## Search among sheets that contain selenium for a target ionisation energy

This report tracks a search among 12 sheets that contain selenium for an ionisation energy of 5.268 eV within 0.040 eV, using PBEsol in GPAW, one candidate per run. Before these calculations, all structures had been relaxed with PBE+D3(BJ).

For each candidate, the band gap from earlier calculations is listed below.

| candidate | form | band gap (eV) |
|---|---|---|
| HfSeS | parallel, S over S | 0.50 |
| Bi2TeSe2 | 3 layers | 0.61 |
| SnSeS | 2 layers | 0.77 |
| Sc2CdSe4 | parallel, Se over a deeper Se | 1.21 |
| Pt2Se3S | single layer | 0.18 |
| Zr2HfSe6 | 2 layers | 0.24 |
| WMoSe4 | 2 layers | 1.09 |
| Hf3Se2S4 | 2 layers | 0.66 |
| PtSe2 | single layer | 1.30 |
| BiSbTeSe2 | 3 layers | 0.43 |
| LiHf2CuSe5 | single layer | 0.31 |
| PtSnSe4 | 2 layers | 0.61 |

For sheets that contain selenium, earlier results link a larger band gap mostly to a higher ionisation energy. The next candidate is chosen accordingly. We start with Pt2Se3S. Its ionisation energy comes out as 4.789 eV. The value falls short, so we choose a larger band gap. Bi2TeSe2, with 0.61 eV, gives 5.294 eV. With the target, 5.268 eV, met, this is the crystal sought. The search ends after two runs.